## Crystals of space group Amm2 that contain hafnium screened for a target density

This search covers 11 crystals of space group Amm2 that contain hafnium. The goal is a density of 2.6 g/cm³, within 0.2 g/cm³. Candidates are calculated one at a time with PBEsol in the unnamed plane-wave code. The table below lists the candidates with their known mean atomic mass.

```
candidate   mean atomic mass (u)
LiMg14Hf                    32.9
ZrHf3O8                     62.9
HfTi3N2                     58.4
Y3Hf3CoHg2                 140.3
ZrHf3S8                     73.6
ZrHf3Se8                   104.9
MgHfTiO5                    41.3
KHf2FeO6                    54.8
KScHf2O6                    53.7
ZrHfTi2O8                   41.1
ZrHf2TiO8                   52.0
```

For crystals of space group Amm2 that contain hafnium, earlier results link two properties. A higher mean atomic mass mostly comes with a higher density. We pick candidates with this in mind. We start with Y3Hf3CoHg2. The result is 10.3 g/cm³. The result is above the target. The next candidate should have a lower mean atomic mass. We take LiMg14Hf, whose mean atomic mass is 32.9 u. It gives 2.5 g/cm³. The value agrees with 2.6 g/cm³ within the tolerance. So this crystal is the one we wanted.